Among 8 films that contain barium, we seek one with a maximum atomic spin moment of 3.054 μB to within 0.070 μB, calculating the maximum atomic spin moment with r2SCAN in VASP for one candidate at a time. The calculations employ structures relaxed in advance with PBEsol.

The density of states near the Fermi level of each candidate, known from earlier calculations, is listed below.

| candidate | crystal structure | film | DOS within 0.2 eV of the Fermi level (states/eV per atom) |
|---|---|---|---|
| BaMn2Sb2(101) | I4/mmm | 8.4 Å | 0.405 |
| Ba2CoPdAs2(11-20) | – | 9 Å, Co at the surface | 0.427 |
| BaCo2Ge2(100) | I4/mmm | 4.0 Å | 0.566 |
| BaCo2As2(101) | I4/mmm | 3.7 Å | 0.645 |
| Ba2TiMnSe5S(10-10) | – | 12 Å, S at the surface | 0.195 |
| Ba2TiMnTeSe5(10-10) | – | 12 Å, Te at the surface | 0.269 |
| BaFe2AsP(100) | I4mm | 3.8 Å | 0.373 |
| Ba2TiMnSe6(10-10) | P-3m1 | 18.0 Å | 0.260 |

Earlier results for films that contain barium indicate that those with a higher density of states near the Fermi level mostly have a smaller maximum atomic spin moment, and this trend guides the choice of candidates.

We begin with BaFe2AsP(100), for which the maximum atomic spin moment is 2.582 μB.

The result is below the target, so Ba2TiMnSe6(10-10), with a lower density of states near the Fermi level of 0.260 states/eV per atom, is calculated next and gives 3.095 μB.

This crystal therefore meets the criterion of 3.054 μB, and the search concludes after two runs.